Which of the crystals that contain nitrogen reaches a given minimum direct gap

Which of 12 crystals that contain nitrogen has a minimum direct gap of 1.6 eV, within 0.1 eV? We calculate the minimum direct gap with PW91 in GPAW, one candidate after another. The table below lists the known mean atomic mass of every candidate.

| candidate | mean atomic mass (u) |
|---|---|
| AlGa2N3 (P3m1) | 35 |
| YAl3Ga2N6 (P3m1) | 33 |
| SrZrN2 (R-3m) | 52 |
| Al3As2N (I-4m2) | 41 |
| ScAlGaN3 (P3m1) | 31 |
| Si3N4 (P6_3/m) | 20 |
| YScAlN3 (P3m1) | 34 |
| GaAlN2 (P-4m2) | 31 |
| AlN (wurtzite) | 20 |
| Si3N4 (I-43d) | 20 |
| Sc2AlInN4 (P3m1) | 36 |
| GaN (rock salt) | 42 |

Among crystals that contain nitrogen, a higher mean atomic mass mostly goes with a smaller minimum direct gap, according to earlier results. The search uses this to pick the next candidate. The search starts at SrZrN2, whose minimum direct gap is 0.8 eV. To bring the result up, we take a crystal with a lower mean atomic mass, namely Al3As2N at 41 u. Its result is 0.2 eV. The result for Al3As2N moves away from the target, against the rule of thumb, so the mean atomic mass does not decide the matter on its own. We continue with ScAlGaN3, whose mean atomic mass is lower at 31 u, because the last result is too low. This yields 2.1 eV. From a linear estimate through the last two results, the target lies at a mean atomic mass of about 34 u. The closest remaining crystal, YScAlN3 (34 u), gives 1.6 eV. The result matches the target within the tolerance, which identifies this crystal as the one sought.